Which of 11 crystals that contain lead has an electronic permittivity of 5.8, within 0.1? We calculated the electronic permittivity for one candidate at a time with PBEsol in the unnamed code.

Previous calculations provide the band gap for every candidate, listed below.

| candidate | structure | band gap (eV) |
|---|---|---|
| Pb3O4 | Pbam | 0.927 |
| RbPbBr3 | Pnma | 2.680 |
| MgSnPbBr6 | P312 | 1.726 |
| CsRbPb2Br6 | Pmn2_1 | 2.714 |
| SnPbO3 | R3m | 1.210 |
| KLi3PbO4 | P-1 | 1.646 |
| PbCl2 | Pnma | 3.748 |
| SrTi2PbO6 | Pmm2 | 2.080 |
| Ba2ZrPbO6 | I4/m | 2.214 |
| PbTiO3 | cubic perovskite | 1.571 |
| Ba2Ti3PbO9 | P-3m1 | 1.805 |

Earlier results for crystals that contain lead suggest that the electronic permittivity is mostly lower where the band gap is larger, and the search uses this as a guide. First up is KLi3PbO4: its electronic permittivity comes out at 3.9. Since the value falls short, we chose Pb3O4, with a smaller band gap of 0.927 eV, and obtained 6.9. From the last two runs, a linear estimate points to a band gap of about 1.191 eV. SnPbO3, with 1.210 eV, is closest among the rest and yields 5.8. That identifies the crystal sought, and no further candidates are needed.